## Tuning the minimum direct gap of TaNbO5 (P2/m) through the shear strain between [010] and [100]

For TaNbO5 (P2/m), where does the minimum direct gap hit 2.256 eV, to within 0.003 eV, as we vary the shear strain between [010] and [100]? We find out with PBEsol in GPAW 26.7.0. Now, runs can be done at 0, +1.12, +2.25 and +3.38 %, but not at any other setting.

Beginning at 0 %, the result is 2.095 eV. An extreme setting was tried first, and its value is too low. The search therefore moves to the remaining side, starting with +2.25 %, which yields 2.246 eV. We're heading in the right direction, just not far enough yet. Going on to +3.38 % gives 2.254 eV. So we have hit the target of 2.256 eV within the tolerance, and it took three runs in total.